This search uses vdW-DF-cx in SIESTA to find the strain along [010] under uniaxial stress at which Cd2TeSe (Cm) reaches a transverse strain of -1.4 % within 0.1 %. The available settings are -3, -1.5, +1.5 and +3 %. Any answer therefore has to be one of these values.

To start, we try -3 %, which gives 1.2 %. The result so far is too high. Since a crystal that is stretched in one direction usually shrinks across it, the next setting should lie on the side that corrects this, so we ran +1.5 %, which gave -0.7 %. From a linear estimate based on the last two runs, about +3.2 % should reach the target. The closest setting available is +3 %, giving -1.5 %. This meets the target within the tolerance, and the search stops here. All together, three runs were made.